I looked for a crystal among 9 crystals of space group P3m1 that contain sulfur whose band gap is 1.4 eV, allowing 0.1 eV either way, using LDA in Elk on one candidate at a time. Before these calculations I relaxed the structures with PBEsol. The candidates and their mean atomic masses, which are already known:

| candidate | mean atomic mass (u) |
|---|---|
| ZnCd5Se4S2 | 84.0 |
| Cd3PbSeS3 | 89.9 |
| InAgS2 | 71.7 |
| CdHgSeS | 106.0 |
| ZnCdHgS3 | 79.1 |
| AlAgS2 | 49.7 |
| Pb3TeSeS | 143.4 |
| Hg2SeS | 128.1 |
| MgCdSeS | 61.9 |

For crystals of space group P3m1 that contain sulfur, earlier results suggest that the band gap is mostly smaller when the mean atomic mass is higher. I pick the next candidate with this in mind. For ZnCd5Se4S2, the first candidate, I get 0.4 eV. That is too low, so I take a crystal with a lower mean atomic mass: MgCdSeS, with 61.9 u. It gives 1.5 eV. The result is close enough to 1.4 eV, which makes this the crystal I was after.